Search across crystals of two elements for a given density

Among 14 crystals of two elements, we look for one whose density lies within 0.50 g/cm³ of 9.42 g/cm³. The calculations use VASP at the optB88-vdW level, one candidate at a time.

For all candidates, the mean atomic mass is available in advance:

\begin{tabular}{lrr}
\hline
candidate & structure & mean atomic mass (u) \\
\hline
Ca2N & R-3m & 31 \\
BTe & R-3m & 69 \\
MnAs & zinc blende & 65 \\
ScN & rock salt & 29 \\
V7Mn & I4/mmm & 51 \\
PtSb2 & Pa-3 & 146 \\
WSi2 & P6\_222 & 80 \\
MoSi2 & P6\_222 & 51 \\
InP & wurtzite & 73 \\
Cu2Se & Pn-3m & 69 \\
IrW & Pmma & 188 \\
VW3 & Cmmm & 151 \\
SiSe2 & Ibam & 62 \\
Ta2O5 & I4/mmm & 63 \\
\hline
\end{tabular}

The choice of candidate is guided by earlier results for crystals of two elements: in these, the mean atomic mass and density mostly rise together, so a higher mean atomic mass points to a higher density.

For the first candidate, MnAs, the result is 4.90 g/cm³.

As the value falls short of the target, a crystal with a higher mean atomic mass is chosen next. This is WSi2, at 80 u, and the result is 9.66 g/cm³.

This is the crystal the search was looking for, so it ends here.